## Finding the pressure that gives InSe (P6_3/mmc) a chosen band gap

The aim is a band gap of 0.38 eV for InSe (P6_3/mmc), within 0.01 eV, and the setting to vary is the pressure. Each run is an LDA calculation in SIESTA 5.4.2. Runs are possible at 0, 0.5, 1 and 2 GPa, and at no other settings.

I begin at 0 GPa, which gives 0.23 eV.

Since the first run sat at the edge of the range and fell short, I can only move in one direction. I take 0.5 GPa and obtain 0.26 eV.

The linear estimate from the last two runs is about 2.50 GPa. The nearest setting I can use is 2 GPa, and there I obtain 0.38 eV.

This is close enough to the target of 0.38 eV, and the search ends after three runs.